Among 12 crystals of three elements, one with a transverse speed of sound of 1.4 km/s, within 0.1 km/s, is to be found. Candidates are calculated one by one with PBEsol in the unnamed plane-wave code.

We start from known values. The mean nearest-neighbour distance of each candidate has been calculated before, and the table shows the results.

```json
[
  {"candidate": "CoRuMo2 (P4/mmm)", "mean nearest-neighbour distance (Å)": 2.63},
  {"candidate": "AgPdSn2 (P-3m1)", "mean nearest-neighbour distance (Å)": 2.74},
  {"candidate": "LaAg3B2 (P6/mmm)", "mean nearest-neighbour distance (Å)": 2.45},
  {"candidate": "TiTaMo2 (P2/m)", "mean nearest-neighbour distance (Å)": 2.69},
  {"candidate": "BeCuN (P2_1/c)", "mean nearest-neighbour distance (Å)": 1.73},
  {"candidate": "Pb5Br8Cl2 (P4/n)", "mean nearest-neighbour distance (Å)": 3.03},
  {"candidate": "MgZn5Se6 (Pmm2)", "mean nearest-neighbour distance (Å)": 2.45},
  {"candidate": "GeSn5Se6 (C2/m)", "mean nearest-neighbour distance (Å)": 2.89},
  {"candidate": "Si9GeSn2 (P31m)", "mean nearest-neighbour distance (Å)": 2.40},
  {"candidate": "BaTiS4 (C2/c)", "mean nearest-neighbour distance (Å)": 2.32},
  {"candidate": "NbCo2Mo (Cmmm)", "mean nearest-neighbour distance (Å)": 2.62},
  {"candidate": "ZrHfN2 (P4/mmm)", "mean nearest-neighbour distance (Å)": 2.26}
]
```

Among crystals of three elements, a larger mean nearest-neighbour distance mostly goes with a lower transverse speed of sound, according to earlier results. This helps us choose the next candidate.

The first candidate is ZrHfN2, and its transverse speed of sound comes out as 3.9 km/s. Since the value is too high, we look for a larger mean nearest-neighbour distance. Pb5Br8Cl2, at 3.03 Å, gives 1.4 km/s. Since this crystal meets the target, the search is finished after two runs.